We seek, among 12 crystals of two elements, a crystal with a volume per atom of 23.0 Å³. A deviation of 0.6 Å³ is accepted. Each candidate is calculated separately with revPBE+D3, using VASP.

The table gives the mean atomic mass of each candidate. These values are known in advance.

```
candidate    structure  mean atomic mass (u)
MgO2              Pa-3                    19
Co2As            P-6m2                    64
GaF        zinc blende                    44
Cu2O             Pn-3m                    48
WO3             P4/nmm                    58
MoSe2         P6_3/mmc                    85
CaNi2      cubic Laves                    52
TaSe2        CdI2 type                   113
InHg         rock salt                   158
HoSe         CsCl type                   122
PbSe         rock salt                   143
TaS2         CdI2 type                    82
```

Among crystals of two elements, a higher mean atomic mass mostly goes with a larger volume per atom. We use this to guide the search. The first candidate is PbSe. Its volume per atom comes out as 29.9 Å³. Too high. We move to a lower mean atomic mass and select MoSe2, with 85 u. There the value is 20.5 Å³. On a linear estimate, the target corresponds to a mean atomic mass of about 100 u. The nearest remaining candidate is TaSe2, with a mean atomic mass of 113 u. It yields 22.0 Å³. The last two results define a straight line. It reaches the target at a mean atomic mass of about 132 u. Among those left, HoSe is closest, at 122 u, and gives 23.1 Å³. The result matches the target of 23.0 Å³. This crystal is the one sought.